Which of 12 crystals that contain magnesium has a formation energy of -2.4741 eV/atom, within 0.0700 eV/atom? We calculate the formation energy one candidate at a time with SevenNet-0 in SevenNet 0.13.0.

The table below gives the volume per atom of each candidate, taken from earlier calculations.

```
candidate            volume per atom (Å³)
Mg2CdCu3P4 (P-42m)                   18.1
Mg4CuS5 (I4/mmm)                     17.2
MgZnGe2O4 (P3m1)                     14.1
Mg2TaAlO6 (Fm-3m)                    11.1
Mg5CuO6 (Cm)                         11.4
MgZn5Se3S3 (P3m1)                    22.4
MgCu2SiSe2S2 (Fmm2)                  20.6
Mg3Zr2O7 (Cmc2_1)                    11.7
MgZnCd2O4 (P4/mmm)                   12.1
Mg2ZnCd3S6 (P2/m)                    19.8
LaMgInO4 (I4mm)                      13.0
Cs3Mg3BrCl8 (Cm)                     29.3
```

For crystals that contain magnesium, earlier results indicate that the formation energy is mostly higher where the volume per atom is larger, and the search made use of this. We begin with Mg2CdCu3P4, which gives -0.1630 eV/atom. The value exceeds the target, so the next candidate has a smaller volume per atom. This is Mg5CuO6, with 11.4 Å³, and it gives -2.2908 eV/atom. Since the result lies above the target, we turn to a crystal with a smaller volume per atom, namely Mg2TaAlO6 (11.1 Å³), which yields -2.4908 eV/atom. This is the crystal that was sought, and the search ends here.